This search varies the thickness of a hydrogen-capped film with (110) faces for SnC (zinc blende) until its ionisation energy comes within 0.020 eV of 4.509 eV. Each run uses PBEsol in VASP. Runs are possible only at 3.6, 5.3, 7.1 and 8.9 Å.

Starting at 7.1 Å, the calculation returns 4.567 eV.

The value is too high. To learn which way it moves, we run at 8.9 Å as well and obtain 4.499 eV. The value falls within the tolerance. No further run is needed.